Setting the volume per atom of In8Te3Se3S2 (Pm) by biaxial strain in the (001) plane

For In8Te3Se3S2 (Pm), the biaxial strain in the (001) plane is sought that brings the volume per atom to 30.3 Å³, within 0.1 Å³, using PBE+D3(BJ) calculations in VASP. The accessible settings are limited to -1, 0, +1 and +2 %.

At 0 %, the first run yields 30.7 Å³.

The value so far is too high. Since stretching a crystal usually gives it more volume, the next run uses -1 %, which gives 30.3 Å³. The result lies close enough to 30.3 Å³, within the tolerance, and the search is complete.